Among 16 crystals that contain copper, which one has a mean nearest-neighbour distance equal to 2.714 Å, to within 0.030 Å? We answer this by calculating the mean nearest-neighbour distance of candidates in turn, using rev-vdW-DF2 in VASP 6.6.1.

The table lists the candidates together with their mean atomic masses, which are already known.

| candidate | structure | mean atomic mass (u) |
|---|---|---|
| CuO2 | Cmcm | 31.85 |
| CuSnO2 | Pmm2 | 53.56 |
| CuCl2 | C2/m | 44.82 |
| CuPd2Sn | P4/mmm | 98.77 |
| FeCuSO | P4/nmm | 41.86 |
| HfCu2SnO4 | Cm | 61.04 |
| CuSiH12N2O6 | P-1 | 10.35 |
| CuGeO2 | Cm | 42.04 |
| CuRu5 | P-6m2 | 94.82 |
| MgCuO2 | P4mm | 29.96 |
| CuGeSeS | Pm | 61.80 |
| ZnCuSn2O4 | P4mm | 53.79 |
| MgCu3S4 | P4mm | 42.90 |
| MgCuO2 | Amm2 | 29.96 |
| CuTe | rock salt | 95.57 |
| CuSe | P4/nmm | 71.26 |

In earlier results for crystals that contain copper, those with a higher mean atomic mass have mostly had a larger mean nearest-neighbour distance, so we choose candidates with this in mind. The search opens with CuCl2, which gives 2.286 Å. To bring the value up, we move to CuSe, whose mean atomic mass of 71.26 u is higher. Its result is 2.438 Å. The target has not been reached, and so the next choice is CuRu5, with a higher mean atomic mass (94.82 u). This gives 2.613 Å. Too low, so a higher mean atomic mass is wanted. We take CuPd2Sn (98.77 u), which yields 2.776 Å. That is too high, so we turn to a crystal with a lower mean atomic mass: CuTe, whose mean atomic mass is 95.57 u. It gives 2.733 Å. This crystal is therefore the one we wanted, found after five runs.